This search looks for the pressure at which H4CSN2 (P2_1/c) has a density of 1.535 g/cm³, within 0.020 g/cm³. Each run uses r2SCAN+D3(BJ) in the unnamed plane-wave code. Runs are available only at 0, 2, 4 and 8 GPa.

The search starts at 4 GPa. The result is 1.636 g/cm³. So far the result is too high. Because pressure raises the density, the search moved to 0 GPa. That run gave 1.376 g/cm³. A straight line through the last two runs reaches the target at about 2.4 GPa. The nearest available setting is 2 GPa. It gives 1.525 g/cm³. The target of 1.535 g/cm³ is reached within the tolerance. The search ends here after three runs.

Each run described above appears in the table below. The order is the order of computation.

```
pressure (GPa)  density (g/cm³)
4                         1.636
0                         1.376
2                         1.525
```